This section searches 10 crystals that contain nickel for an elastic constant C44 of 54.34 GPa, with a tolerance of 2.00 GPa. Each candidate is calculated in turn with SevenNet-l3i5 using SevenNet.

The table below lists the volume per atom of every candidate, taken from earlier calculations.

```
candidate            volume per atom (Å³)
Ni3Pt2MoSi6 (P4mm)                  13.24
NiRuSi4 (R-3m)                      14.34
FeNiW6 (Pm-3)                       15.14
MnCoNi6 (P4/mmm)                    11.07
HfTiNiSi2 (I-4m2)                   15.12
Al2Ni9Ge (P-3m1)                    11.29
In3Ni2Cu3Pd4 (P3m1)                 15.15
Ni2Pd2SiGe (P-6)                    13.26
ZnCdNiSn (P3m1)                     19.65
Ni2RuSi6 (I4/mmm)                   13.92
```

Within crystals that contain nickel, earlier results link a larger volume per atom to a smaller value of elastic constant C44 in most cases. The candidates are chosen accordingly.

Starting with In3Ni2Cu3Pd4, the elastic constant C44 is found to be 7.22 GPa.

Too low a value calls for a smaller volume per atom, so Al2Ni9Ge (11.29 Å³) follows. It gives 66.44 GPa.

Too high a value calls for a larger volume per atom, so Ni3Pt2MoSi6 (13.24 Å³) follows. It gives 67.16 GPa.

Contrary to the rule of thumb, Ni3Pt2MoSi6 lies further from the target than the previous candidate. Other factors besides the volume per atom evidently matter, and the search goes on. Because the result is too high, Ni2RuSi6 is calculated next. Its volume per atom of 13.92 Å³ is larger, and it yields 43.95 GPa.

A linear estimate from the last two results puts the target near a volume per atom of 13.62 Å³. The nearest remaining candidate is Ni2Pd2SiGe (13.26 Å³), which yields 54.61 GPa.

With this result the search for a crystal matching 54.34 GPa is complete.